We ask at which biaxial strain in the (0001) plane the density of GaInAs2 (R3m) reaches 4.91 g/cm³, within 0.01 g/cm³, and answer this with PET-OMat-S calculations in UPET 0.3.1. No settings other than 0, +1.2, +2.4 and +3.6 % were considered in the runs.

We begin at +1.2 %, where the calculation yields 5.09 g/cm³. The current value is too high, and the physics offers a clear guide here: stretching a crystal usually lowers its density. Following this, the search turns to +2.4 %, where the value is 5.00 g/cm³. From a linear estimate based on the last two runs, the target should lie near +3.6 %. A run at the nearest available setting, +3.6 %, gives 4.91 g/cm³. This meets the target: at +3.6 %, the value is 4.91 g/cm³, close enough to 4.91 g/cm³. The search took three runs.